Calculations with PBEsol in VASP determine the share of P replaced by N at which the density of In4AsP3 (P-43m) comes to 4.95 g/cm³, within 0.08 g/cm³. Settings other than 0, 33.3, 66.7 and 100 % are not available.

At 33.3 %, the first result is 5.46 g/cm³.

Too high. One run gives no direction, so a second is made at 66.7 %: 5.98 g/cm³.

The last two runs, joined by a straight line, reach the target at about 1 %. The run at 0 %, the nearest setting, yields 4.99 g/cm³.

The target 4.95 g/cm³ is met within the tolerance, which ends the search after three runs.